### Screening crystals of space group P-6m2 by mean nearest-neighbour distance

Which of 11 crystals of space group P-6m2 reaches a mean nearest-neighbour distance of 2.7415 Å, within 0.0200 Å, is settled by calculation. With r2SCAN in the unnamed code, the candidates are treated one at a time. Before any calculation, we have the mean atomic mass of each candidate, as listed below.

```
candidate   mean atomic mass (u)
Pd2SnBi                      135
La2GaInNi8                    78
Si2GeSn                       62
TiTaSi2                       71
NbW2CN2                       83
Mo2SiP                        63
Nb4MoC2N3                     53
Rb3Ag3Bi2                    125
Ti2SeS                        52
Mg4Se3S                       46
TiTaCu2                       89
```

In earlier results for crystals of space group P-6m2, the crystals whose mean atomic mass is higher mostly have a mean nearest-neighbour distance that is larger. This trend guides the choice.

We begin with Pd2SnBi and obtain 2.7761 Å. The result lies above the target. We therefore turn to a crystal with a lower mean atomic mass, namely Rb3Ag3Bi2 (125 u), and obtain 3.1720 Å. Against expectation, Rb3Ag3Bi2 ends up further from the target. The mean atomic mass is a guide, not a law, and the search continues. Since the value is too high, the next candidate is La2GaInNi8, with a lower mean atomic mass of 78 u. Its result is 2.5120 Å. By a linear estimate the target should lie at a mean atomic mass of about 94 u. No remaining candidate is closer than TiTaCu2, at 89 u, and its result is 2.7430 Å. The result meets the target of 2.7415 Å within the tolerance, and this crystal is the one sought.